The aim is to find the biaxial strain in the (001) plane for which Ga2AsP (P-4m2) has a volume per atom of 21.825 Å³, to within 0.030 Å³. Calculations with PBEsol, carried out in Quantum ESPRESSO, serve this purpose. For this purpose, computations are limited to the values 0, +0.75, +1.5 and +2.25 %.

At 0 %, the first run produces a value of 21.332 Å³. The result so far is too low. The relation that stretching a crystal usually gives it more volume determines the side on which the search continues, and the calculation at +1.5 % yields 21.676 Å³. A straight line through the last two runs reaches the target at about +2.15 %. The nearest available setting is +2.25 %, which gives 21.837 Å³. The value falls within the accepted tolerance, which brings the search to an end after three runs.